Finding the thickness of a film with (100) faces that gives K2PtH4 (I4/mmm) the electron affinity we want

Our task is to find the thickness of a film with (100) faces at which K2PtH4 (I4/mmm) has an electron affinity of 2.10 eV, within 0.02 eV. We shall do this by running HSE06@PBE calculations in GPAW. A separate method, PBEsol, was used to relax the crystal structures before these calculations were run. Only the following settings are available for the runs: 5.7, 8.5, 11.3 and 14.2 Å.

We begin at 14.2 Å, which gives 2.23 eV. Our first run sat at one end of the range of settings, and the value it gave was too high. The only way forward is towards the other end, so we try 8.5 Å next and obtain 2.06 eV. Because the target sits between the results at 8.5 Å and 14.2 Å, we run at 11.3 Å next. The result is 2.10 eV. This is within the tolerance, so the search ends here.